The target for Mo (bcc) is a volume per atom of 15.1 Å³, within 0.1 Å³. The setting to find is the share of Mo replaced by Au, and LDA calculations in Quantum ESPRESSO are used for it. Keep in mind that runs are restricted to 0, 25, 50, 75 and 100 %.

A first run at 100 % comes out at 16.6 Å³.

Too high on the first run, at the edge of the range. Only one direction is left to search. With 75 %, the result is 16.2 Å³.

The last two runs, joined by a straight line, point to about 6 %. So the next run is at 0 %, the nearest setting available, and it gives 15.1 Å³.

That is within the tolerance, so the search stops here.

The table below lists every run so far, earliest first.

| share replaced (%) | volume per atom (Å³) |
|---|---|
| 100 | 16.6 |
| 75 | 16.2 |
| 0 | 15.1 |